For MgGeN2 (R-3m), the strain along [0001] under uniaxial stress that gives a minimum direct gap of 2.80 eV, within 0.01 eV, is sought with PBEsol calculations in Quantum ESPRESSO. The search is limited to runs at -0.8, 0, +0.8 and +1.6 %.

At +1.6 %, the result is 2.73 eV. The first run used the extreme setting and gave a value that is too low, so only settings on one side remain. The next is +0.8 %, which gives 2.78 eV. Going further in the same direction, to −0.8 %, gives 2.87 eV. The results at −0.8 % and +0.8 % bracket the target. At 0 %, between them, the result is 2.83 eV. No available setting hits 2.80 eV. The results for the neighbours 0 % and +0.8 % bracket it without either falling within tolerance. The best is +0.8 % at 2.78 eV. Linear interpolation estimates about +0.48 %.